The question addressed here is at which biaxial strain in the (0001) plane the strain normal to the plane of Sc3In2N5 (R-3m) reaches −0.782 %, within 0.080 %. It is answered by PBE calculations in the unnamed code. The available runs are restricted to -1.5, -0.75, +0.75 and +1.5 %, and no intermediate settings can be computed.

A first calculation at −1.5 % gives 0.757 %.

The current value is too high. It is known that a crystal that is stretched in a plane usually gets thinner across it. The search therefore moves to −0.75 %, which yields 0.377 %.

The straight line through the two most recent results meets the target at roughly +1.54 %. At +1.5 %, the nearest setting that can be used, the calculation gives −0.743 %.

Since this is within the tolerance, the search terminates here, having required three runs.